The aim is to find the biaxial strain in the (110) plane that brings the band gap of TiSiC2 (P-4m2) to 0.427 eV within 0.010 eV. We calculate this with PBEsol in VASP. We compute this quantity only at -2, -1, 0, +1 and +2 %.

Starting at 0 %, we obtain a value of 0.364 eV. The value falls short of the target. Since one run does not reveal the direction, we calculate a second point at −2 % and obtain 0.476 eV. Drawing a straight line through the two latest results places the target at about −1.1 %. At the nearest setting, −1 %, we find 0.420 eV. This run satisfies the tolerance and completes the search.

The runs appear below in the sequence in which we performed them.

| strain (%) | band gap (eV) |
|---|---|
| 0 | 0.364 |
| −2 | 0.476 |
| −1 | 0.420 |